**Selecting, from films with (10-10) faces, a crystal of given surface energy**

Which of 11 films with (10-10) faces has a surface energy of 0.991 J/m², within a tolerance of 0.100 J/m²? To answer this, the surface energy of individual candidates is calculated in turn with PET-MAD-S 1.6 in UPET 0.3.1. Previous calculations have established the mean nearest-neighbour distance of each candidate. The table below presents these values.

| candidate | crystal structure | film | mean nearest-neighbour distance (Å) |
|---|---|---|---|
| HfTiN2(10-10) | P-3m1 | 3.6 Å | 2.0274 |
| Pd2As(10-10) | P-62m | 11.6 Å | 2.4779 |
| NbW2(10-10) | CdI2 type | 3.9 Å | 2.4870 |
| AlAgO2(10-10) | R-3m | 5.0 Å | 1.8382 |
| Hf2CN(10-10) | P-3m1 | 11.0 Å | 2.2456 |
| CdSe(10-10) | wurtzite | 3.8 Å | 2.5732 |
| GaSb(10-10) | wurtzite | 7.5 Å | 2.6112 |
| ZrNbC2(10-10) | R-3m | 4.6 Å | 2.0852 |
| TiNbC2(10-10) | R-3m | 5.4 Å | 2.0139 |
| TaNbC2(10-10) | R-3m | 3.7 Å | 2.1011 |
| ZnHgSe2(10-10) | P6_3mc | 3.6 Å | 2.4285 |

In selecting candidates, use is made of the observation, based on earlier results for films with (10-10) faces, that a larger mean nearest-neighbour distance is mostly associated with a lower surface energy. As the first candidate, TiNbC2(10-10) is calculated, yielding a surface energy of 3.891 J/m². Since the result exceeds the target, the next candidate is chosen with a larger mean nearest-neighbour distance. This is CdSe(10-10), with a mean nearest-neighbour distance of 2.5732 Å, and its calculation yields 0.289 J/m². A straight line through the last two results places the target at a mean nearest-neighbour distance of about 2.4642 Å. Of the remaining candidates, Pd2As(10-10) comes nearest, with 2.4779 Å, and it gives 0.956 J/m². As this value is within the tolerance of the target, the search is concluded, and this crystal is the one sought.